### Finding the biaxial strain in the (11-20) plane that gives WMoN2 (P3m1) a chosen volume per atom

The task is to find the biaxial strain in the (11-20) plane at which WMoN2 (P3m1) has a volume per atom of 12.010 Å³, within 0.010 Å³. The calculations are carried out with PBE in VASP 6.6.1. The set of available settings is limited to -0.75, 0, +0.75 and +1.5 %.

A first run at 0 % yields 11.886 Å³. At this stage the value is too low. We know that stretching a crystal usually gives it more volume, so we move to +1.5 % and obtain 12.012 Å³.

This result is close enough to the target, so no further runs are needed. If we interpolate between the runs, exactly 12.010 Å³ corresponds to about +1.476 %.